**Matching a required bulk modulus within crystals that contain bismuth**

Among 11 crystals that contain bismuth, one with a bulk modulus of 60.4 GPa, within 3.0 GPa, is sought. Calculations use PBEsol in the unnamed code, one candidate per run.

Volume per atom for each candidate, from earlier calculations:

| candidate | structure | volume per atom (Å³) |
|---|---|---|
| Tl3BiSe3 | R3m | 29.47 |
| Ga2InBi2P | P3m1 | 29.47 |
| CdBi2O6 | Pmn2_1 | 14.22 |
| GdBi | rock salt | 31.20 |
| Sr2ZnBiP | P2_1/m | 29.94 |
| Ca6BiSbN2 | Fm-3m | 22.44 |
| La2BiTe | I4_1/amd | 33.96 |
| K2BiSbTe4 | C2/m | 35.32 |
| GaIn3BiAs3 | Amm2 | 29.07 |
| Al2In2BiAs3 | Pm | 27.54 |
| MnBiO3 | R3c | 11.98 |

Earlier results for crystals that contain bismuth show that a larger volume per atom mostly goes with a lower bulk modulus. This guides the choice among crystals that contain bismuth.

GaIn3BiAs3 is calculated first. Its bulk modulus is 49.3 GPa. To raise the value, a crystal with a smaller volume per atom is taken: Al2In2BiAs3, at 27.54 Å³. Its result is 55.1 GPa. Since the value falls short of the target, Ca6BiSbN2 is chosen next for its smaller volume per atom of 22.44 Å³. Result: 60.6 GPa. This crystal is the one sought. The search is complete.